# Finding the right minimum direct gap among crystals of four elements

Calculations with LDA in VASP, made one candidate at a time, are used to find which of 16 crystals of four elements reaches a minimum direct gap of 0.560 eV, within 0.100 eV.

The table that follows sets out the volume per atom for each candidate, taken from earlier calculations.

| candidate | structure | volume per atom (Å³) |
|---|---|---|
| MgCdPF | P-6m2 | 19.60 |
| Ba2HfTiO6 | Amm2 | 13.35 |
| Sc2AlGaO6 | P-6m2 | 10.40 |
| GaIn2AsP2 | Imm2 | 23.81 |
| ScAl2GaN4 | R-3m | 9.11 |
| NbPb2BiO6 | Pmm2 | 16.08 |
| ZrTiPb2O6 | Amm2 | 13.09 |
| Y2Ni2SiTe | R3m | 18.83 |
| BaSrZr2O6 | Imm2 | 13.85 |
| Zn3Be2Te4Se | Imm2 | 23.75 |
| AlGa2Ag3O6 | C2/m | 11.24 |
| YAlGa2As4 | Pm | 24.64 |
| SrZrAl2O6 | R32 | 9.92 |
| Mg2CdHg2Te5 | I-4m2 | 33.07 |
| CaHf2SnO6 | Amm2 | 13.47 |
| KScSn2O6 | Amm2 | 12.94 |

Previous results for crystals of four elements suggest a useful rule: where the volume per atom is larger, the minimum direct gap is mostly smaller. The search makes use of this.

Beginning with ScAl2GaN4, we obtain a minimum direct gap of 2.091 eV.

Too high, so we turn to a larger volume per atom, choosing Y2Ni2SiTe (18.83 Å³), which gives 0.719 eV.

Joining the last two results with a straight line gives a volume per atom of about 19.96 Å³ for the target, and among the remaining crystals MgCdPF (19.60 Å³) lies nearest. Its result is 0.970 eV.

MgCdPF goes the wrong way, which shows that the volume per atom alone does not decide the outcome. The search continues. Since the value is above the target, a crystal with a larger volume per atom comes next. Zn3Be2Te4Se, whose volume per atom is 23.75 Å³, yields 1.545 eV.

The result for Zn3Be2Te4Se moved away from the target, against the rule of thumb, so the volume per atom is not all that counts. The search goes on. Since the value is above the target, a crystal with a larger volume per atom comes next. Mg2CdHg2Te5, whose volume per atom is 33.07 Å³, yields 0.516 eV.

With that result, the search has found its crystal, after five runs.